Screening crystals that contain tungsten for a wanted band gap

Here the search is over 11 crystals that contain tungsten for a band gap of 0.55 eV, allowing 0.05 eV. The calculations are done one at a time with r2SCAN+rVV10 in the unnamed code.

From earlier calculations, the formation energy of each candidate is already known:

| candidate | structure | formation energy (eV/atom) |
|---|---|---|
| WO3 | P6/mmm | -2.273 |
| WMo3Te5S3 | Cm | -0.516 |
| NbW3Te4Se4 | P3m1 | -0.414 |
| ReW3Te4Se4 | P3m1 | -0.223 |
| PtWSe4 | P3m1 | -0.328 |
| WSe2 | R3m | -0.613 |
| MnWO4 | P2/c | -2.346 |
| Cr2WMoSi8 | P-1 | -0.333 |
| W3Te5S | Cm | -0.213 |
| SrW2O6 | C2/m | -2.589 |
| WMoO4 | P-6m2 | -2.083 |

In crystals that contain tungsten, the formation energy and band gap have tended to move in opposite directions in earlier results: a higher formation energy mostly means a smaller band gap. That guides the search.

The first candidate, ReW3Te4Se4, gives 0.00 eV. Too low, so the next choice is WSe2, whose formation energy is lower at -0.613 eV/atom. The result is 1.16 eV. From a straight line through the two most recent results, the target should sit at a formation energy of about -0.408 eV/atom. The best match left is NbW3Te4Se4 at -0.414 eV/atom, giving 0.00 eV. A straight line through the last two results puts the target at a formation energy of about -0.508 eV/atom. Of the remaining candidates, WMo3Te5S3 is closest, at -0.516 eV/atom, and it gives 0.57 eV. With this result the crystal counts as a match for 0.55 eV, and no further candidates need to be checked.